At which pressure does the band gap of TaCu3As2I2 (Cmm2) reach 1.934 eV, within 0.020 eV? r2SCAN0 calculations in VASP 6.6.1 answer this. The crystal structures were relaxed with PBEsol beforehand. Calculations are available only at the following settings: 0, 1.5, 3 and 6 GPa.

At 6 GPa, the first run yields 1.456 eV. Since the first run sat at the edge of the available settings and fell short, the next run uses 3 GPa from the remaining side. The result is 1.688 eV. The last two runs, joined by a straight line, meet the target at about -0.2 GPa. The run at 0 GPa, the nearest available, gives 1.922 eV. The value falls inside the tolerance around the target, 1.934 eV, and the search ends.

The following table gives every run in order of execution.

| pressure (GPa) | band gap (eV) |
|---|---|
| 6 | 1.456 |
| 3 | 1.688 |
| 0 | 1.922 |